A crystal with the wanted surface energy among films with (11-20) faces

Task: among 15 films with (11-20) faces, locate one whose surface energy lies within 0.090 J/m² of 0.575 J/m². Each candidate gets its own r2SCAN calculation in the unnamed plane-wave code. For each candidate, the mean nearest-neighbour distance is already known from earlier calculations. The table collects these values.

| candidate | crystal structure | film | mean nearest-neighbour distance (Å) |
|---|---|---|---|
| Mg2Zn2SeS3(11-20) | P3m1 | 3.9 Å | 2.3048 |
| Zn2SeS(11-20) | P3m1 | 7.8 Å | 2.3201 |
| GaInAs2(11-20) | R3m | 10.4 Å | 2.4883 |
| GaAlN2(11-20) | P3m1 | 4.8 Å | 1.8364 |
| Cd5SeS4(11-20) | R3m | 8.3 Å | 2.4984 |
| In2PN(11-20) | P3m1 | 5.8 Å | 2.2124 |
| LiNbO3(11-20) | R3c | 7.7 Å | 1.8728 |
| ScInO3(11-20) | R-3 | 10.7 Å | 2.0502 |
| BaSi2(11-20) | CdI2 type | 6.1 Å | 2.7670 |
| MgZnSe2(11-20) | R3m | 16.6 Å | 2.4599 |
| HfTiCN(11-20) | R3m | 9.4 Å | 2.0867 |
| GaCuO2(11-20) | R-3m | 4.5 Å | 1.8373 |
| Cs2O(11-20) | R-3m | 4.1 Å | 2.6408 |
| Li2ClF(11-20) | P3m1 | 14.2 Å | 1.9440 |
| CdHg2Te2Se(11-20) | P3m1 | 6.9 Å | 2.7130 |

Within films with (11-20) faces, earlier results show that a larger mean nearest-neighbour distance mostly means a lower surface energy. The search relies on this rule for these crystals only. The calculation for GaCuO2(11-20), our first pick, gives 1.264 J/m². Above target, so a larger mean nearest-neighbour distance is next: HfTiCN(11-20) (2.0867 Å) gives 3.351 J/m². The result for HfTiCN(11-20) moves away from the target, against the rule of thumb. So the mean nearest-neighbour distance is not all that counts, and we continue. We need a lower value and turn to BaSi2(11-20), with a larger mean nearest-neighbour distance of 2.7670 Å. It returns 0.585 J/m². This crystal is the one the search looks for, so it stops here.